Calculations with PBEsol, performed in VASP 6.6.1, are used to determine the strain along [010] under uniaxial stress at which Al3AsPN (Imm2) attains a band gap of 0.315 eV, within 0.007 eV. Runs are restricted to the settings -1, -0.5, 0, +0.5 and +1 %.

The first run, at 0 %, gives 0.420 eV. The result exceeds the target, but one run does not indicate the direction of change. A second run at -1 % gives 0.315 eV. As this is within the tolerance of the target value, no further runs were made. The search required two runs.